**Screening crystals that contain selenium for a target volume per atom**

Sought among 16 crystals that contain selenium: a volume per atom of 24.89 Å³, within 0.50 Å³. Candidates are calculated one at a time with r2SCAN in VASP. The candidates with their known mean atomic mass:

| candidate | structure | mean atomic mass (u) |
|---|---|---|
| Rb2Li2SeS | P2_1/m | 49 |
| HfPtTe2Se2 | P2/m | 131 |
| SnPbSe2 | R-3m | 121 |
| Zr3HfSe8 | C222 | 90 |
| Zn7Se3S4 | R3m | 59 |
| Mg3CdSe2S2 | Cm | 51 |
| Ga2CuAgSe4 | P1 | 78 |
| Rb2CdSe2O6 | R-3m | 49 |
| Mg6Te2Se3S | P3m1 | 56 |
| Sn2Pb3Se5 | C2/m | 125 |
| RbHg2AsSe | I-4m2 | 128 |
| LaLuSe3 | C2/m | 110 |
| CuBSeS | P-4 | 46 |
| Ge6Sn2TeSe7 | Pm | 85 |
| InAgAuBSe4 | I-4 | 93 |
| TaInSe2 | P-6m2 | 113 |

The search is guided by earlier results for crystals that contain selenium: where the mean atomic mass is higher, the volume per atom is mostly larger as well.

The first candidate, Mg6Te2Se3S, gives 27.88 Å³.

Above the target, so a lower mean atomic mass is tried next. CuBSeS, at 46 u, gives 15.44 Å³.

A straight line through the last two results puts the target at a mean atomic mass of about 54 u. Nearest among those left is Mg3CdSe2S2 (51 u), giving 25.03 Å³.

This crystal is the one looked for, and the search ends here.